At which share of K replaced by Na does the formation energy of K3SbO4 (P2/c) come to -1.629 eV/atom, within a tolerance of 0.004 eV/atom? To answer this, a series of PBEsol calculations was run in VASP 6.6.1. Calculations are available only at 0, 16.7, 50, 83.3 and 100 %, so the answer can be given only in terms of these settings.

The search begins at 50 %, where the calculation yields -1.644 eV/atom.

With the value too low and only one point available, it is unclear which way the setting should move, so a further run is made at 16.7 %, where the result is -1.640 eV/atom.

The change went the right way without going far enough, so a run further along, at 0 %, follows. It gives -1.631 eV/atom.

The result is thus within the tolerance, which concludes the search after three runs.